### A crystal with a chosen Debye temperature from among crystals that contain tantalum

Among 17 crystals that contain tantalum, we look for a Debye temperature of 316.5 K, allowing 20.0 K. Candidates are calculated one after another with PET-MAD-S 1.6 in UPET. Each candidate's mean atomic mass is already available, as shown below.

| candidate | structure | mean atomic mass (u) |
|---|---|---|
| TaWMo4 | Cmmm | 124.77 |
| TaSbO5 | Pm | 54.67 |
| TaV3B4 | Cm | 47.13 |
| TaC | NiAs type | 96.48 |
| Ta2NbN3 | P-6m2 | 82.80 |
| TaMo | CsCl type | 138.45 |
| Hf3TaSi3Ge | Pm | 109.16 |
| TaAs | I4_1md | 127.94 |
| TaSF2 | P4/mmm | 62.75 |
| TaVN2 | Pmm2 | 64.98 |
| TaNbN2 | Pmm2 | 75.47 |
| TaNbMo2 | Heusler | 116.44 |
| Hf2Ta3C5 | R-3m | 95.99 |
| TaAlC2 | R-3m | 57.99 |
| TaNb7 | I4/mmm | 103.91 |
| TaRuGe | P-6m2 | 118.22 |
| Ta2NbWS8 | P2/m | 74.59 |

In earlier results for crystals that contain tantalum, candidates with a higher mean atomic mass were mostly those with a lower Debye temperature. This informs which one we try next.

Starting with Ta2NbWS8, we obtain a Debye temperature of 392.3 K. The result is above the target. Next is Hf2Ta3C5, with a higher mean atomic mass of 95.99 u, giving 490.4 K. Against expectation, Hf2Ta3C5 moved the result away from the target. The mean atomic mass is clearly only part of the picture, and we continue. To bring the value down, the search moves to a higher mean atomic mass and takes TaWMo4 (124.77 u), which gives 361.2 K. Drawing a straight line through the latest two results gives a mean atomic mass of about 134.73 u. We calculate TaMo (138.45 u) and obtain 307.4 K. The search ends here, since this crystal is the one that matches 316.5 K.